Sought: the share of Pt replaced by Ni at which Pt (fcc) has a density of 20.83 g/cm³, within 0.60 g/cm³. Calculated with MACE-MPA-0 in MACE. Calculations can be run at 0, 25, 50, 75 and 100 % only.

A first run at 50 % yields 15.73 g/cm³.

Too low, with no direction known from one run. A second run at 0 % yields 20.61 g/cm³. The result is within the tolerance, and the search stops.